**Uniaxial stress of SiGeO4 (Cmmm) as a function of strain along [100] under uniaxial stress**

The strain along [100] under uniaxial stress at which the uniaxial stress of SiGeO4 (Cmmm) equals -7.1 GPa, to within 1.0 GPa, is found by calculations in VASP 6.6.1 with PBEsol. Admissible settings: -2, -1, +1 and +2 %. No intermediate values can be computed.

The search begins at +1 %, where the value is 4.7 GPa. The value so far is too high. Since more stretching needs more tensile stress, the next run uses -1 %. It gives -5.1 GPa. The value moved toward the target but did not reach it. Going further, to -2 %, gives -10.6 GPa. The search ends without a match. The neighbouring settings -2 % and -1 % give results on either side of -7.1 GPa, and both lie outside the tolerance. The nearer of the two is -1 % (-5.1 GPa). Linear interpolation places the target at about -1.4 %.